TaNb2GeO8 (Pmm2): vary pressure until the lattice parameter b is 3.495 Å (tolerance 0.002 Å). Calculated with PBEsol using VASP 6.6.1. Runs are available only at 0, 2, 4 and 8 GPa.

Initial setting 0 GPa, result 3.507 Å.

Because pressure usually shortens the lattice parameters, a value that is too high calls for a step toward 4 GPa. Run at 4 GPa: 3.486 Å.

A line through the last two results gives about 2.3 GPa. Nearest setting is 2 GPa, result 3.496 Å.

The result is close enough to 3.495 Å. Search ends.